A density of states near the Fermi level of 0.535 states/eV per atom, to within 0.020 states/eV per atom, is sought among 10 crystals that contain indium. Each candidate in turn is calculated with PW91 in Quantum ESPRESSO 7.5. The geometries were taken from an earlier relaxation with PBEsol.

The mean atomic mass of each candidate is already known and is listed below.

| candidate | structure | mean atomic mass (u) |
|---|---|---|
| Ga4InSb3P2 | R3m | 82.09 |
| Y2In | P6_3/mmc | 97.54 |
| AlInSbN | P3m1 | 69.39 |
| InBi | P4/nmm | 161.90 |
| InAuP2 | R3m | 93.43 |
| InAuSb2 | P3m1 | 138.83 |
| InAu2Pd | P4/mmm | 153.79 |
| Ta2In3 | P4/m | 141.27 |
| AlIn2AsN2 | P3m1 | 59.93 |
| InBPN | Cm | 42.65 |

In earlier results for crystals that contain indium, a higher density of states near the Fermi level was mostly found where the mean atomic mass was higher. This relation, limited to crystals that contain indium, is used to select candidates. First, Ga4InSb3P2 is calculated, giving a density of states near the Fermi level of 0.031 states/eV per atom. That falls short, so the next candidate is InAuSb2, with a higher mean atomic mass of 138.83 u. The calculation gives 0.522 states/eV per atom. Being within the tolerance, this crystal satisfies the search, and no further candidates are examined.